Which of 14 crystals that contain iodine has a band gap of 3.699 eV, within 0.200 eV? To answer this, the band gap is calculated with PBE in GPAW 26.7.0 for one candidate after another.

The following table gives the formation energy of the candidates, based on earlier calculations.

| candidate | structure | formation energy (eV/atom) |
|---|---|---|
| Ag2IBr | P4/nmm | -0.328 |
| K2GaAuI6 | P4/mmm | -0.828 |
| CsSnPbI5 | Fmmm | -0.953 |
| CaIF | P6_3/mmc | -2.681 |
| MgAlSe2I | P2/m | -0.730 |
| NbAsI | Cm | -0.236 |
| Ag2IF | R-3m | -0.593 |
| Na2SnI3Br3 | Fmm2 | -0.972 |
| Cs2SnPbI5Cl | Pmmm | -1.148 |
| Ba2SeI2 | Ibam | -1.905 |
| LiCuHgI4 | P222 | -0.661 |
| CuAuI2 | P3m1 | -0.131 |
| Na3I2Cl | P-3m1 | -1.517 |
| Li12I2BrCl9 | C2/m | -1.713 |

For crystals that contain iodine, earlier results indicate that the band gap is mostly smaller where the formation energy is higher. The choice of candidates follows this trend.

The search begins with NbAsI. Its band gap is 0.000 eV. Since the value is too low, the next choice is Ba2SeI2, with a lower formation energy of -1.905 eV/atom. The result is 2.602 eV. From the last two results, a straight line reaches the target at a formation energy of roughly -2.609 eV/atom. The remaining candidate closest to this is CaIF, at -2.681 eV/atom, and it gives 3.803 eV. That value is close enough to 3.699 eV, so this crystal is the one sought, found after three runs.